Searching crystals that contain zinc for a target effective electron mass

The aim was to identify which of 11 crystals that contain zinc had an effective electron mass of 0.130 mₑ within 0.009 mₑ. Candidates were calculated one after the other with SCAN in VASP. The calculations were carried out on structures relaxed with PBEsol. Values of the minimum direct gap from earlier calculations were available for all candidates and are given below.

```
candidate   structure  minimum direct gap (eV)
ZnGa2S4           I-4                    2.921
Zn3Se2S          Imm2                    2.044
Zn3Cd2SeS4        R3m                    1.260
MgZnO2         Pmn2_1                    2.303
Zn3N2O8        P2_1/c                    4.102
Zn4CdS5           R3m                    2.126
ZnCd3Se4         P3m1                    1.088
ZnGa2Se4          I-4                    1.939
ZnIn2Se4         Aem2                    1.306
ZnGaTlO4          R3m                    0.724
Mg3Zn2O5         R-3m                    3.031
```

The selection relied on a trend observed earlier for crystals that contain zinc: where the minimum direct gap was larger, the effective electron mass was mostly larger as well.

1. For Zn4CdS5, calculated first, the effective electron mass came out as 0.194 mₑ.
2. As the result was too high, ZnIn2Se4 followed, with a smaller minimum direct gap of 1.306 eV. It gave 0.132 mₑ.

The result met the target of 0.130 mₑ within the tolerance, and this crystal was taken as the one sought.